We have 11 point defects in crystals that contain nitrogen and want the one with a change in volume per atom of 2.169 %, allowing 0.500 %. The change in volume per atom is calculated with PBEsol in VASP 6.6.1 for one candidate at a time. Earlier calculations give the distance to the site's neighbours of each candidate, listed in the table below.

```
candidate  crystal structure                                                              defect  mean distance to neighbours (Å)
BN                  wurtzite                                          Zn-doped, cell of 48 atoms                           1.8327
NbN                  WC type                                          Cl-doped, cell of 36 atoms                           2.3354
YSc5N6                 P-3m1                                          Cd-doped, cell of 36 atoms                           2.4010
InAlN2                    Cm  C-doped, +1% biaxial strain in the (10-10) plane, cell of 32 atoms                           2.0514
B3PN2                   P3m1                                                             5.56% O                           1.7939
ZrHfTi2N4             I4/mmm                                          Mo-doped, cell of 32 atoms                           2.1899
MgGePb2N4                I-4                                          Ag-doped, cell of 32 atoms                           2.2374
Hf3Sn3N8                R-3m                                          Sb-doped, cell of 28 atoms                           2.1538
W4MoN5                 P-6m2                                          Bi-doped, cell of 40 atoms                           2.9700
TiMoN                 I4_1md                                                              25% Bi                           2.6129
Ga5InN6                 P3m1                                          Hg-doped, cell of 36 atoms                           2.2462
```

Earlier results tell us something useful here: among point defects in crystals that contain nitrogen, the change in volume per atom is mostly larger when the distance to the site's neighbours is larger. The choice of candidates follows this trend.

First we calculate Ag-doped MgGePb2N4 and obtain 0.843 %. Since we are below the target, we move to a larger distance to the site's neighbours and try Cl-doped NbN, with a distance to the site's neighbours of 2.3354 Å. This gives 2.345 %. This lies within the tolerance of the target, so we have found our crystal.